The aim here is to find the biaxial strain in the (010) plane at which the density of GaH3NF3 (Aem2) reaches 3.236 g/cm³, within 0.004 g/cm³. The calculations use PET-OMat-S+D3(BJ) in UPET 0.3.1. Only the settings 0, +0.75, +1.5 and +2.25 % were available for the calculations.

Our first run is at +2.25 %, and it comes out at 3.155 g/cm³. The value so far is too low. Since stretching a crystal usually lowers its density, the next setting should lie on the side that corrects this, so we try +1.5 %, which gives 3.184 g/cm³. From the last two runs, a linear estimate gives about +0.16 %. We take the nearest available setting, 0 %, and obtain 3.237 g/cm³. With this result inside the tolerance, we can stop the search.